Among 11 crystals that contain barium, one with a minimum direct gap of 6.06 eV, within 0.20 eV, is sought. Calculations use HSE06@PBE in GPAW 26.7.0, one candidate per run. The geometries used here come from an earlier relaxation with r2SCAN.

The candidates and their known mean atomic mass values are as follows.

```
candidate,mean atomic mass (u)
Ba3Ta2PbO9 (P6_3/mmc),75
BaSnB2O6 (R-3),37
BaTeO3 (P2_1/m),63
BaSe (rock salt),108
Ba3SrMo4O16 (P1),47
BaCaZr2O6 (I-42m),46
Ba2YNbO6 (Fm-3m),55
Ba3P4 (Fdd2),77
Ba2Bi2O5 (P2_1/c),86
BaClF (P4/nmm),64
BaCd2As2 (P-3m1),102
```

Among crystals that contain barium, mean atomic mass and minimum direct gap mostly move in opposite directions in earlier results: a higher mean atomic mass goes with a smaller minimum direct gap. The search uses this.

1. BaCd2As2 is calculated first. Its minimum direct gap is 0.81 eV.
2. The last value is too low. Moving to a lower mean atomic mass, the next candidate is BaSnB2O6, with 37 u. It gives 5.97 eV.

This is the crystal sought, and the search ends.